Task: determine the strain along [100] under uniaxial stress for which the transverse strain of KInSeO (Pmm2) equals 0.530 % to within 0.050 %, using PBEsol calculations in VASP. Restrict the search to -2.4, -1.2, +1.2 and +2.4 %, since these are the only settings at which runs can be carried out.

At +2.4 % the result is -0.451 %. The current result is too low. Given that a crystal that is stretched in one direction usually shrinks across it, -1.2 % is the sensible next choice, and it yields 0.256 %.

A linear estimate from the last two runs puts the target near -2.6 %. We take the closest setting, -2.4 %, and obtain 0.531 %. This is within the tolerance of the target, so the search ends here.

The table below lists every run described above, in the order in which it was carried out.

| strain (%) | transverse strain (%) |
|---|---|
| 2.4 | -0.451 |
| -1.2 | 0.256 |
| -2.4 | 0.531 |